## Selection by elastic constant C44 among crystals that contain calcium

The 8 crystals that contain calcium are searched for an elastic constant C44 of 130.3 GPa, within 2.0 GPa, by calculating one candidate at a time with rev-vdW-DF2 in CP2K. Earlier calculations provide the volume per atom of every candidate, listed below.

```json
[
  {"candidate": "Ca3Te2Se (P-6m2)", "volume per atom (Å³)": 30.36},
  {"candidate": "CaYSbS (P4/mmm)", "volume per atom (Å³)": 26.90},
  {"candidate": "CaGeO3 (cubic perovskite)", "volume per atom (Å³)": 10.88},
  {"candidate": "CaYAsS (P4/mmm)", "volume per atom (Å³)": 23.79},
  {"candidate": "CaO (rock salt)", "volume per atom (Å³)": 14.00},
  {"candidate": "CaHfAs2 (R-3m)", "volume per atom (Å³)": 22.80},
  {"candidate": "CaTe (rock salt)", "volume per atom (Å³)": 32.13},
  {"candidate": "CaAl2 (cubic Laves)", "volume per atom (Å³)": 21.36}
]
```

In earlier results for crystals that contain calcium, the elastic constant C44 is mostly lower where the volume per atom is larger. Candidates are chosen accordingly.

The first candidate is CaAl2, with an elastic constant C44 of 41.0 GPa. To bring the value up, CaGeO3 with a smaller volume per atom (10.88 Å³) is calculated next: 131.6 GPa. With the result inside the tolerance of the target, this crystal is the one sought. The search took two runs.